### A search among crystals of two elements for a given band gap

The goal was to identify which of 10 crystals of two elements has a band gap of 0.8 eV to within 0.1 eV. For this purpose, the band gap was calculated with PBE+D4 in the unnamed code, one candidate after another.

The table below gives the known mean atomic mass for every candidate.

```
candidate,mean atomic mass (u)
HfO2 (P4_2/nmc),70
PbI2 (P3m1),154
GaSe (P-6m2),74
SrO2 (I4/mmm),40
GeS2 (I-42d),46
MgSe (zinc blende),52
PtAl2 (fluorite),83
BeS (zinc blende),21
AuI (P4_2/ncm),162
HfB (rock salt),95
```

Since earlier results for crystals of two elements show that a smaller band gap is mostly found where the mean atomic mass is higher, the search was directed accordingly.

The first candidate, GeS2, gives a band gap of 2.2 eV.

The value exceeds the target, and we therefore selected HfB, whose mean atomic mass of 95 u is higher. Its calculation gives 0.0 eV.

A straight line through the last two results puts the target at a mean atomic mass of about 77 u. Of the candidates left, GaSe comes nearest, with 74 u. It gives 0.8 eV.

The search concludes with GaSe, whose value of 0.8 eV lies within the tolerance, after three runs.